I search for the biaxial strain in the (001) plane at which the volume per atom of SnS2 (I-42d) comes to 30.653 Å³, accepting a deviation of 0.040 Å³. Each run is a SevenNet-0 calculation in SevenNet 0.13.0. For the calculations, I am limited to -1.2, 0, +1.2 and +2.4 %.

Starting at -1.2 %, I get 30.462 Å³. The result is too low. I know that stretching a crystal usually gives it more volume, so the next setting is 0 %. It gives 30.662 Å³. With this I have met the target of 30.653 Å³ after two runs.